# Finding a suitable band gap among crystals that contain sulfur

Which of 8 crystals that contain sulfur has a band gap of 3.30 eV, within 0.01 eV? To answer this, we calculate the band gap with B3LYP in VASP 6.6.1, one candidate at a time. These calculations start from structures that had been relaxed with HSE06, not with the method used for the values themselves. The mean atomic mass is already known for every candidate and is listed in the table below.

| candidate | structure | mean atomic mass (u) |
|---|---|---|
| CuBS2 | I-42d | 34.62 |
| CuBSeS | I2_12_12_1 | 46.35 |
| In2TeS4 | I4/m | 69.35 |
| CdAg2SiSe2S2 | C2 | 72.29 |
| CuBSeS | P-4 | 46.35 |
| In6Te2SeS12 | I4/m | 67.04 |
| In2SeS4 | I4/m | 62.41 |
| In6TeSe2S12 | I4/m | 64.72 |

Among crystals that contain sulfur, earlier results show a general pattern: where the mean atomic mass is higher, the band gap is mostly smaller. This helps guide the search.

Our first choice is In6TeSe2S12, and its band gap turns out to be 2.76 eV.

That is too low, so the next candidate should have a lower mean atomic mass: CuBSeS (I2_12_12_1), at 46.35 u. It gives 3.12 eV.

A straight line through the last two results puts the target at a mean atomic mass of about 37.17 u. Of the remaining candidates, CuBS2 comes nearest, with 34.62 u, and gives 3.30 eV.

Since the result lies within the tolerance of the target, this is the crystal we were searching for.